# Searching crystals that contain indium for a chosen volume per atom

We have 16 crystals that contain indium and want one with a volume per atom of 19.956 Å³, within 0.600 Å³. The volume per atom is calculated for one candidate at a time, with r2SCAN using VASP.

The mean atomic mass is already known for every candidate and is listed in the table below.

```
candidate            mean atomic mass (u)
ZrTaInC (P-6m2)                      99.8
Y2ScInN4 (Cmme)                      49.2
Y6Sc4GaInN12 (C2/m)                  44.4
MgAl3InCdS8 (R3m)                    42.1
In2Ag3Au (Pm)                       125.0
ScInN2 (Pmn2_1)                      46.9
In5Sb2P3 (Cm)                        91.1
In2PN (P-4m2)                        68.7
Y3InP4 (Pm-3m)                       63.2
GaIn3P4 (P3m1)                       67.3
Ga4In3As5N2 (R3m)                    73.3
In4CuAu (I422)                      120.0
LiIn3Sb2Te2 (P-4m2)                 106.3
VInAg2O5 (P4mm)                      51.3
In2CuAgTe2Se2 (C2)                  101.8
Al2GaIn2B3P8 (Pm)                    39.6
```

In earlier results for crystals that contain indium, the mean atomic mass and the volume per atom have mostly risen together, so that a higher mean atomic mass usually means a larger volume per atom. We follow this pattern when choosing the next candidate.

Our first choice is ScInN2, and its volume per atom turns out to be 15.068 Å³. Below the target: a higher mean atomic mass is needed, and In2PN, at 68.7 u, gives 20.252 Å³. With this result the search ends: this crystal is the one that was looked for.